Among 14 crystals that contain oxygen, we looked for one with a minimum direct gap of 3.734 eV, within 0.200 eV. The minimum direct gap was calculated with GLLB-SC in GPAW, candidate by candidate. A prior relaxation with PBE supplied the crystal structures.

We already had the mean atomic mass of all candidates. Here it is.

```
candidate          structure  mean atomic mass (u)
In2Si2O7                C2/m                  36.2
ScGa3O6                   Cm                  35.0
Si2SnCO8                  C2                  26.2
CaBi2O4               spinel                  74.6
ZnO                rock salt                  40.7
ScGaO3                   R-3                  32.5
Zn3P2O8                 C2/c                  29.7
Sr2TaAlO6              Fm-3m                  47.9
Sr2MgB2O6               C2/m                  28.8
Ca2WMoO8                  C2                  40.7
SiGeO4                  P2_1                  27.5
HfSi3O8                   P3                  32.6
HfGeO3      cubic perovskite                  59.8
ZrHfTiSiO8             I-4m2                  39.5
```

For crystals that contain oxygen, earlier data linked mean atomic mass and minimum direct gap. A higher mean atomic mass mostly came with a smaller minimum direct gap. That guided which candidate we tried.

The search began with ZrHfTiSiO8, which gave 6.223 eV. This was too high. We picked HfGeO3, with a higher mean atomic mass of 59.8 u. The result was 3.847 eV. This was the crystal we were looking for. The search stopped.